### Finding the biaxial strain in the (001) plane that gives CuInS2 (I-42d) the wanted volume per atom

Goal: the biaxial strain in the (001) plane that brings the volume per atom of CuInS2 (I-42d) to 21.34 Å³, within 0.02 Å³. Each run is a calculation with r2SCAN in the unnamed plane-wave code. The setup allows runs at 0, +1, +2 and +3 %, with no settings in between or beyond these.

First run: at +2 %, the value is 21.48 Å³. So far the result is too high. It is known that stretching a crystal usually gives it more volume. That points to 0 % as the next setting, and it gives 21.21 Å³. The straight line through the two latest points crosses the target at roughly +1.0 %. At +1 %, the nearest setting, the value is 21.35 Å³. This lies within the tolerance of the target, so the search ends here.